**Matching a desired density within crystals that contain selenium**

A crystal with a density of 4.94 g/cm³, within 0.08 g/cm³, is sought among 10 crystals that contain selenium. One candidate at a time is calculated with rev-vdW-DF2 in VASP. Below, each candidate is listed with its known mean atomic mass.

| candidate | mean atomic mass (u) |
|---|---|
| GaSe (R-3m) | 74.35 |
| WMoSe4 (Pmma) | 99.28 |
| NbWSe4 (C2/m) | 98.77 |
| MoSn3Te2Se6 (Pm) | 98.43 |
| CdSnTeSe (Pmn2_1) | 109.42 |
| TaPt2Se6 (C2/m) | 116.10 |
| PbSeO3 (P2_1/m) | 66.83 |
| ZrMoTeSe3 (P3m1) | 91.95 |
| Ge3PbTeSe2S (Pm) | 92.84 |
| Cd4TeSeS2 (Pmm2) | 90.04 |

The choice of candidates is guided by earlier results for crystals that contain selenium. In these, the density is mostly higher when the mean atomic mass is higher.

The first calculation, for MoSn3Te2Se6, gives 6.25 g/cm³.

The result is above the target. A lower mean atomic mass is chosen next: GaSe, with 74.35 u, which gives 4.93 g/cm³.

The crystal therefore meets the target. No further candidates were examined.